At which pressure does the lattice parameter a of BaMnO3 (P6_3/mmc) reach 5.64 Å, within 0.01 Å? Calculations with PET-OMat-S+D3(BJ) in UPET answer this. Runs could be performed at 0, 1.5, 3 and 4.5 GPa and at no other settings.

To begin with, a run at 0 GPa gives 5.74 Å. Here the value was too high, and pressure usually shortens the lattice parameters. The next setting chosen on that basis was 3 GPa, giving 5.67 Å. A straight line through the last two runs reaches the target at about 4.3 GPa. The nearest available setting is 4.5 GPa, which gives 5.64 Å. That result is within the tolerance, and no further runs were needed.